At which strain along [100] under uniaxial stress would the volume per atom of SnPb4Se2S3 (I4mm) come to 27.61 Å³, within 0.01 Å³? This was determined by r2SCAN calculations in VASP 6.6.1. The set of settings at which runs could be made was restricted to -0.5, 0, +0.5 and +1 %.

A first calculation was made at 0 %. The result was 27.52 Å³. The current value was too low, and stretching a crystal usually gives it more volume. Accordingly, +1 % was chosen as the next setting. Its run gave 27.63 Å³. Because the target lay between the results for 0 % and +1 %, the search continued at +0.5 %. This gave 27.58 Å³. The workflow stopped without success. Neither +0.5 % nor +1 %, adjacent among the available settings, gave a result within the tolerance, although the target of 27.61 Å³ lay between them. +1 % was the closer, giving 27.63 Å³. A linear estimate put the matching setting at about +0.80 %.

For reference, the runs described above are listed below in the order in which they were made.

| strain (%) | volume per atom (Å³) |
|---|---|
| 0 | 27.52 |
| 1 | 27.63 |
| 0.5 | 27.58 |